Calculations with PBE in SIESTA 5.4.2 are run on one candidate at a time to find which of 11 crystals that contain boron has a formation energy of -0.360 eV/atom, within 0.020 eV/atom. Earlier calculations supply the mean nearest-neighbour distance for the candidates, tabulated here.

| candidate | mean nearest-neighbour distance (Å) |
|---|---|
| B6P5N (P31m) | 1.813 |
| Lu2Co5RuB4 (Cmmm) | 2.215 |
| Sr2BBrN2 (R-3m) | 2.078 |
| In4BAs4P (I4mm) | 2.525 |
| AlBAs2 (P3m1) | 2.218 |
| Al2GaBAs4 (P-42m) | 2.300 |
| Lu2Co3Ru3B4 (Cmmm) | 2.253 |
| LuMg2B6 (Cmmm) | 2.044 |
| Mn2AlB2 (Cmmm) | 2.012 |
| Ga6BSb7 (R3m) | 2.615 |
| In2B5P7 (R3m) | 2.073 |

For crystals that contain boron, earlier data link a larger mean nearest-neighbour distance to a higher formation energy in most cases, and this steers the selection.

The search starts with In2B5P7, which gives -0.128 eV/atom. The last result is too high, so a crystal with a smaller mean nearest-neighbour distance comes next: Mn2AlB2, at 2.012 Å. It gives -0.493 eV/atom. Drawing a straight line through the last two points gives a mean nearest-neighbour distance of roughly 2.034 Å. Nearest among the rest is LuMg2B6 (2.044 Å), yielding -0.360 eV/atom. This crystal is the one sought, and the search ends.